## Candidates for a given mean nearest-neighbour distance among crystals that contain aluminium

Among 14 crystals that contain aluminium, a crystal with a mean nearest-neighbour distance of 2.5436 Å, within 0.0300 Å, is sought. Candidates are calculated one after the other with HSE06 in the unnamed plane-wave code.

The mean atomic mass of each candidate is already known and is listed below.

| candidate | structure | mean atomic mass (u) |
|---|---|---|
| LiAlCd2Se4 | I-42m | 72 |
| AlGaCu2O4 | P2/c | 36 |
| AlCd2AuSe4 | I-42m | 96 |
| AlAuTe2 | I-42d | 120 |
| AlB3As3N | P3m1 | 37 |
| AlGa3Cd4As4S4 | R3m | 70 |
| AlCu2 | Cmcm | 51 |
| Al2HgTe4 | P-42m | 109 |
| AlIr7 | I4/mmm | 172 |
| ScAlN2 | Cmmm | 25 |
| Ti6AlNi | Pm-3 | 47 |
| Al3NiCuPt | P4mm | 66 |
| HfZn3Al2Ga | C2/m | 71 |
| AlCuSn | Ima2 | 70 |

In choosing candidates, use is made of earlier results for crystals that contain aluminium, in which a larger mean nearest-neighbour distance was mostly found where the mean atomic mass was higher.

1. A first calculation was made for Ti6AlNi, giving 2.5095 Å.
2. Since the result was too low, AlCu2 was chosen next for its higher mean atomic mass of 51 u. A value of 2.5587 Å was obtained.

A value of 2.5587 Å, obtained for AlCu2, meets the target of 2.5436 Å, so no further candidates were calculated after two runs.